Runs with PBE+D3(BJ) in VASP determine the biaxial strain in the (001) plane at which SnPbO2 (P4/nmm) has a band gap of 0.868 eV, within 0.020 eV. Only the settings -1.6, -0.8, 0, +0.8 and +1.6 % are available for this search.

A first run at −0.8 % returns 0.618 eV. Too low so far. Since one run cannot show the direction, the search tries 0 % next, which gives 0.702 eV. A straight line through the last two runs reaches the target at about +1.58 %. The nearest available setting is +1.6 %, and it gives 0.862 eV. With this result inside the tolerance, the search concludes after three runs.